### Search of crystals that contain tin for a given estimated Vickers hardness

This search looks for a crystal among 8 crystals that contain tin whose estimated Vickers hardness comes to 8 GPa, to within 1 GPa. Each is calculated in turn with PBE in Quantum ESPRESSO 7.5.

Earlier calculations supply volume per atom for all candidates, listed below.

<table>
<tr><th>candidate</th><th>structure</th><th>volume per atom (Å³)</th></tr>
<tr><td>SiGeSn2</td><td>R3m</td><td>28.98</td></tr>
<tr><td>Si7Sn</td><td>P-43m</td><td>22.06</td></tr>
<tr><td>SiSn</td><td>wurtzite</td><td>27.78</td></tr>
<tr><td>SnC</td><td>zinc blende</td><td>16.52</td></tr>
<tr><td>SiSn</td><td>P-6m2</td><td>27.91</td></tr>
<tr><td>Si5SnC6</td><td>P3m1</td><td>11.41</td></tr>
<tr><td>Si3Sn5</td><td>P-43m</td><td>30.01</td></tr>
<tr><td>Si7Sn</td><td>I-42m</td><td>22.04</td></tr>
</table>

Earlier results for crystals that contain tin show that a larger volume per atom mostly comes with a lower estimated Vickers hardness. This guides the choice of candidate.

1. Starting with SiSn (P-6m2), the estimated Vickers hardness comes out as 5 GPa.
2. This lies below the target. A crystal with a smaller volume per atom is tried next: Si7Sn (I-42m), at 22.04 Å³. The result is 8 GPa.

This crystal meets the target within tolerance. The search stops here.